**A target maximum atomic spin moment among crystals that contain sulfur**

Which of 16 crystals that contain sulfur has a maximum atomic spin moment of 1.557 μB, within 0.070 μB? We calculate the maximum atomic spin moment for one candidate at a time with PBE in CP2K 2026.2. The geometries come from an earlier relaxation with PBE+D3(BJ). The table below shows the density of states near the Fermi level of each candidate, as found in earlier calculations.

```
candidate  structure  DOS within 0.2 eV of the Fermi level (states/eV per atom)
Hf2MoS6         C2/m                                                      0.569
VReSe2S2        P3m1                                                      0.806
TiVS4          P-3m1                                                      0.361
ReMoSe3S        P3m1                                                      0.585
TaFeS4          P3m1                                                      1.097
ReMoTeS3        P3m1                                                      0.459
NbVSe2S2       P-6m2                                                      0.701
VSn2Se3S3       P3m1                                                      0.259
V2AsPS6           Cm                                                      0.512
VPtSe2S2       P-3m1                                                      0.330
VPtSe3S         P3m1                                                      0.463
VWTe2S2        P-6m2                                                      0.347
NbVS4          P-6m2                                                      0.931
HfVS4           C2/m                                                      0.445
VMoTe2S2       P-6m2                                                      0.615
V2TeSeS2        P3m1                                                      0.562
```

Earlier results on crystals that contain sulfur show density of states near the Fermi level and maximum atomic spin moment moving in opposite directions in most cases. So a higher density of states near the Fermi level points to a smaller maximum atomic spin moment.

The first calculation, for TaFeS4, gives a maximum atomic spin moment of 0.000 μB. The result falls short of the target, so a lower density of states near the Fermi level is needed. VMoTe2S2 has 0.615 states/eV per atom and gives 0.625 μB. The value is too low. Next comes VPtSe2S2, whose density of states near the Fermi level is lower, at 0.330 states/eV per atom. It gives 1.538 μB. So this crystal is the one. The search took three runs.